At which pressure does the lattice parameter a of Ba2TiSnO6 (Pmm2) reach 4.034 Å, within 0.004 Å? This question is answered by calculations with PET-MAD-S 1.6+D3(BJ) in UPET. Each run must use one of the following settings: 0, 3, 6, 9 and 12 GPa.

We begin at 0 GPa and obtain 4.059 Å. The value obtained so far is too high. Since pressure usually shortens the lattice parameters, the next run uses 3 GPa, which gives 4.036 Å. This result lies within the tolerance of the target, and the search ends here.